The aim is the biaxial strain in the (001) plane at which ScCu2 (I4/mmm) has a density of 6.27 g/cm³ (tolerance 0.01 g/cm³). Runs were done with PBE+rVV10L in VASP. The setting can only take the values -1.6, -0.8, 0, +0.8 and +1.6 %.

First run, at -0.8 %: 6.36 g/cm³. Current result: too high. Stretching a crystal usually lowers its density, so the correction points one way, and +0.8 % is the next run. It gives 6.25 g/cm³. The target lies between the results at -0.8 % and +0.8 %, so next is 0 %: 6.31 g/cm³. The target of 6.27 g/cm³ falls between the results for 0 % and +0.8 %, which are adjacent settings, and both miss it by more than the tolerance. Best available: +0.8 %, giving 6.25 g/cm³. A straight line between the two reaches the target near +0.53 %.